Search among films that contain indium for a target ionisation energy

Runs with r2SCAN in VASP 6.6.1 are used to find a crystal with an ionisation energy of 5.818 eV, within 0.040 eV. There are 9 films that contain indium to choose from, and they are calculated one at a time. The table shows the band gap for each candidate. These values were obtained in earlier calculations.

| candidate | crystal structure | film | band gap (eV) |
|---|---|---|---|
| In5Sb2As3(100) | I-4m2 | 8.9 Å | 0.884 |
| Al2Ga3InSb6(010) | Cm | 13.1 Å | 0.833 |
| Ga3In2SbAs4(100) | I-4m2 | 8.4 Å | 0.825 |
| Ga2InAs2P(100) | Imm2 | 8.1 Å | 1.456 |
| GaIn2P3(010) | Imm2 | 6.1 Å | 0.912 |
| ScInO3(0001) | R-3 | 19.1 Å | 3.502 |
| In4CdSb4S(11-20) | R3m | 6.8 Å | 0.681 |
| AlGa2In2P5(010) | Cm | 4.0 Å | 2.234 |
| Ga2InAs3(010) | Imm2 | 12.5 Å | 1.036 |

The choice of candidates is guided by earlier results. For films that contain indium, those with a larger band gap mostly have a higher ionisation energy.

A first calculation for GaIn2P3(010) yields an ionisation energy of 5.228 eV. This result is too low. A crystal with a larger band gap is therefore next. This is AlGa2In2P5(010), with a band gap of 2.234 eV. It gives 5.820 eV. The result matches the target of 5.818 eV within the tolerance. The search ends with this crystal.